### Ni3PdSiGe (Pmma) and its lattice parameter a: a scan of pressure

At which pressure does the lattice parameter a of Ni3PdSiGe (Pmma) come to 4.9536 Å, within 0.0030 Å? Calculations with PET-OMat-S, run in UPET, are used to find out. Runs can be carried out at 0, 1.5, 3, 4.5 and 6 GPa, and nowhere in between.

A first run at 0 GPa yields 5.0069 Å. At this stage the result is too high. It is known that pressure usually shortens the lattice parameters, so the search moved to 1.5 GPa, which gave 4.9931 Å. The last two runs, joined by a straight line, reach the target at approximately 5.8 GPa. The next run is therefore at 6 GPa, which gives 4.9542 Å. As this is within the tolerance around the target, the search ends.